## Search for a given maximum zone-centre phonon frequency without LO shift in crystals that contain arsenic

Target: a maximum zone-centre phonon frequency without LO shift of 323.13 cm⁻¹, within 6.00 cm⁻¹, among 11 crystals that contain arsenic. Candidates are computed in turn with SevenNet-0+D3(BJ) in SevenNet 0.13.0.

The bulk modulus of every candidate is known from earlier calculations and listed below.

```
candidate	structure	bulk modulus (GPa)
Al3Ga4As7	P1	68.4
NaBiAsBr	R3m	28.7
In5Sb4As	Imm2	43.0
ScNbAs2	P-6m2	114.7
SbAsTe2S	R3m	39.2
Bi5AsTe3Se3	P3m1	47.6
AlGa4As4P	R3m	69.3
AlGa4As5	R3m	66.3
In5As4P	R3m	53.6
Al3Ga4As7	C2	68.4
In2BiAs	P-4m2	41.7
```

The choice is guided by earlier results for crystals that contain arsenic: a higher bulk modulus has mostly come with a higher maximum zone-centre phonon frequency without LO shift.

The first candidate, SbAsTe2S, gives 200.61 cm⁻¹. To go up, the next choice is AlGa4As4P, whose bulk modulus of 69.3 GPa is higher. It gives 346.68 cm⁻¹. Linear estimate: a bulk modulus of about 64.4 GPa. Nearest remaining candidate AlGa4As5 (66.3 GPa), result 310.52 cm⁻¹. Since the result falls short of the target, the next candidate is chosen with a higher bulk modulus. This is Al3Ga4As7 (P1), with a bulk modulus of 68.4 GPa, and its calculation yields 322.72 cm⁻¹. This crystal fits the target, so the search stops here.